For NiPdSi2 (P2_1), the pressure is sought at which the density equals 7.38 g/cm³ to within 0.02 g/cm³. The runs use PET-OMat-S in UPET 0.3.1. Calculations can be done at 0, 4, 8 and 12 GPa and at no other setting.

At 0 GPa, the first run gives 7.06 g/cm³.
It is known that pressure raises the density. With the current value too low, the search continues at 8 GPa, which yields 7.38 g/cm³.
With this value the target of 7.38 g/cm³ is met, and no further run is needed.